# Adjusting the biaxial strain in the (001) plane to set the density of NaNiO2 (C2/m)

Let us ask at what biaxial strain in the (001) plane the density of NaNiO2 (C2/m) equals 4.69 g/cm³, allowing a tolerance of 0.01 g/cm³. The answer comes from calculations with SevenNet-l3i5, made in SevenNet 0.13.0. Calculations are available only at the following settings: -3.6, -2.4, -1.2 and 0 %.

We begin at 0 % and obtain 4.61 g/cm³. It helps here to recall that stretching a crystal usually lowers its density. The value obtained so far is too low, so the next run uses -2.4 %, on the side this indicates, and yields 4.77 g/cm³. A straight line through the last two runs reaches the target at about -1.2 %. The nearest setting available is -1.2 %, which gives 4.69 g/cm³. The run at -1.2 %, giving 4.69 g/cm³, meets the target of 4.69 g/cm³. In all, three runs were needed.